Among 9 crystals that contain caesium, we look for one with a band gap of 5.979 eV, within 0.100 eV. We calculate candidates one by one with r2SCAN+D3(BJ) in VASP. All structures here are relaxed beforehand with r2SCAN. Below we list the mean atomic mass of the candidates, known beforehand.

```
candidate           structure  mean atomic mass (u)
CsPbBr3      cubic perovskite                 116.0
Cs2Pb2Br5Cl            I4/mmm                 111.5
Cs2CdPbBr6             P4/mmm                 106.5
CsSrCl3      cubic perovskite                  65.4
Cs2InAgF6               Fm-3m                  60.2
CsPH2O4                P2_1/m                  28.7
CsKF2                  P4/mmm                  52.5
CsKGe2Br6                  Pm                  79.7
CsPbCl3      cubic perovskite                  89.3
```

For crystals that contain caesium, earlier results link a higher mean atomic mass to a smaller band gap in most cases. We let this steer the search. The first candidate is Cs2InAgF6. It gives 2.628 eV. Too low. A lower mean atomic mass should help, so we try CsPH2O4 (28.7 u) and get 5.973 eV. With this crystal the search is complete after two runs, since it is the one we are looking for.